The question is which of 13 point defects in crystals that contain zinc has a defect formation energy of 0.9 eV, within 0.2 eV. I calculate the defect formation energy with SevenNet-0 in SevenNet 0.13.0, one candidate at a time.

We already have the maximum shift of a host atom for every candidate from earlier calculations. They are:

| candidate | crystal structure | defect | max. shift of a host atom (Å) |
|---|---|---|---|
| TiZn | CsCl type | Ti-on-Zn antisite, cell of 32 atoms | 0.08 |
| Mg7Zn | P-6m2 | Mg-on-Zn antisite, cell of 48 atoms | 0.06 |
| MgZn2Cd3O6 | P3m1 | O vacancy (site 5 of 6), cell of 35 atoms | 0.31 |
| ZnCdO2 | Cm | Cd-on-Zn antisite (site 2 of 3), cell of 36 atoms | 0.20 |
| HfZn2GeO6 | R3 | Ge-on-Zn antisite (site 1 of 2), cell of 40 atoms | 0.19 |
| Zn3Hg2Se5 | R3m | Se vacancy (site 2 of 5), cell of 29 atoms | 0.75 |
| MgZnSe2 | P3m1 | Se vacancy (next to 3 Mg and 1 Zn), cell of 35 atoms | 1.09 |
| ZnCd5Te3Se3 | Cm | Se-on-Te antisite (next to 3 Cd and 1 Zn), cell of 36 atoms | 0.15 |
| Zn4SiGeO8 | I-4 | O vacancy (next to 1 Si), cell of 41 atoms | 0.38 |
| MgZnGe2O6 | R3 | Zn vacancy, cell of 39 atoms | 0.17 |
| Zn2TeSe | P3m1 | Zn vacancy (next to 3 Se and 1 Te), cell of 35 atoms | 0.24 |
| Zn2CdTe3 | P3m1 | Zn-on-Cd antisite, cell of 24 atoms | 0.16 |
| LuZnCuAs2 | P3m1 | Zn vacancy, cell of 29 atoms | 0.15 |

Among point defects in crystals that contain zinc, a larger maximum shift of a host atom mostly goes with a higher defect formation energy, according to earlier results. That guides which candidate I try. For the O vacancy in MgZn2Cd3O6, the first candidate, the defect formation energy comes out at 2.3 eV. Since the result lies above the target, I pick the Ti-on-Zn antisite in TiZn, whose maximum shift of a host atom is smaller at 0.08 Å. It gives 0.6 eV. That is too low, so I take a crystal with a larger maximum shift of a host atom next: the Se-on-Te antisite in ZnCd5Te3Se3, whose maximum shift of a host atom is 0.15 Å. It gives -0.3 eV. Against the rule of thumb, the Se-on-Te antisite in ZnCd5Te3Se3 takes me further from the target. Clearly more than the maximum shift of a host atom matters. Since the result lies below the target, I pick the Zn vacancy in Zn2TeSe, whose maximum shift of a host atom is larger at 0.24 Å. It gives 1.6 eV. From the last two results, a straight line gives about 0.21 Å for the maximum shift of a host atom. I take the Cd-on-Zn antisite in ZnCdO2 (0.20 Å), the nearest candidate left, and get 0.9 eV. It falls within the tolerance, so this crystal is the one, found after five runs.